Target: a formation energy of -0.479 eV/atom, within 0.100 eV/atom. Candidates: 13 crystals that contain lead. Each is calculated in turn with r2SCAN in VASP 6.6.1.

For each candidate, the mean atomic mass is already known. It is given below.

| candidate | structure | mean atomic mass (u) |
|---|---|---|
| CdPbTe2 | R3m | 143.70 |
| GePb6C | Cm | 165.98 |
| GeSnPb6C6 | R3m | 107.61 |
| Ba3Ta2PbO9 | P6_3/mmc | 75.01 |
| BaPb5 | P6/mmm | 195.55 |
| MnCo2Pb | Heusler | 95.00 |
| La2HfPbO6 | P4/mmm | 75.95 |
| Cs2CdPbBr6 | P4/mmm | 106.49 |
| SnPb3Te4 | P4/mmm | 156.34 |
| Mg2Pb | CdI2 type | 85.27 |
| Pb3Se2S | C2/m | 135.27 |
| Sr2TiPbO6 | Fm-3m | 52.63 |
| ZrSn2Pb3O9 | Amm2 | 72.95 |

Earlier results for crystals that contain lead show a trend. Those with a higher mean atomic mass mostly have a higher formation energy. This guides the choice of candidates.

First, GePb6C is tried. Its formation energy is 0.384 eV/atom. Since the value is too high, Pb3Se2S follows. Its mean atomic mass of 135.27 u is lower. The calculation gives -0.674 eV/atom. Linear estimate: mean atomic mass of about 140.93 u. Nearest remaining candidate: CdPbTe2, at 143.70 u. Result: -0.399 eV/atom. This is the crystal looked for. The search concludes.